Calculations with Stillinger-Weber in LAMMPS were used to find which of 8 crystals of space group P3m1 has an elastic constant C11 of 77.92 GPa, within 2.00 GPa. We calculated one candidate at a time. For each candidate, the mean nearest-neighbour distance has been calculated previously. The values are collected below.

```
candidate    mean nearest-neighbour distance (Å)
Cd3Hg3Te5Se                               2.7527
Zn3CdTeS3                                 2.4183
Zn5CdS6                                   2.3476
ZnCd5SeS5                                 2.5026
Zn3Cd3Te5S                                2.6322
Cd4Hg2Te5Se                               2.7539
Zn5HgSe2S4                                2.3778
Cd2Hg2TeS3                                2.5571
```

Among crystals of space group P3m1, a larger mean nearest-neighbour distance mostly goes with a lower elastic constant C11, according to earlier results. We use this to guide the search.

1. Zn5CdS6 was calculated first and gave an elastic constant C11 of 116.09 GPa.
2. Since the value was above the target, we chose a crystal with a larger mean nearest-neighbour distance. The choice was Cd2Hg2TeS3, at 2.5571 Å, which gave 93.06 GPa.
3. The last result exceeded the target. We therefore moved to a larger mean nearest-neighbour distance and calculated Zn3Cd3Te5S (2.6322 Å), obtaining 81.69 GPa.
4. With the result above the target, we turned to Cd3Hg3Te5Se, whose mean nearest-neighbour distance of 2.7527 Å is larger. It yielded 69.67 GPa.

After four runs, no candidate met the search criterion. The values obtained, together with the selection rule, place the mean nearest-neighbour distance of the sought crystal between 2.6322 Å and 2.7527 Å. No remaining untested crystal has a mean nearest-neighbour distance in that range. The nearest value, 81.69 GPa, was obtained for Zn3Cd3Te5S.